**Using biaxial strain in the (001) plane to adjust the density of Hf2Pd (I4/mmm)**

The question is this. At which biaxial strain in the (001) plane does the density of Hf2Pd (I4/mmm) reach 13.540 g/cm³, within 0.009 g/cm³? We answer it with calculations using PBEsol in the unnamed code. Only a fixed set of settings can be run: -1, -0.5, 0, +0.5 and +1 %.

At 0 %, the starting point, the value comes out as 13.628 g/cm³. Here the result is too high. Since stretching a crystal usually lowers its density, we can tell where to look rather than guess. The next run uses +0.5 %, and it yields 13.582 g/cm³. From the last two points, a straight line predicts the target at roughly +0.96 %. At +1 %, the nearest available setting, we get 13.534 g/cm³. At +1 % we obtain 13.534 g/cm³, and the target is met. In total the search took three runs.